**Finding the right biaxial strain in the (001) plane for a chosen in-plane stress in MnCoNi6 (C2/m)**

For MnCoNi6 (C2/m), the aim is an in-plane stress of 1.5 GPa, within 0.3 GPa. The question is what biaxial strain in the (001) plane gets there, and MEAM calculations in LAMMPS 22 Jul 2025 answer it. Runs are possible at -1, -0.5, +0.5 and +1 %, and at no other settings.

The search opens at −0.5 %, with a result of −1.5 GPa. The result so far is too low, and physics points the way: more stretching needs more tensile stress. Moving accordingly to +0.5 % gives 1.4 GPa. That is within the tolerance, so the search ends after two runs.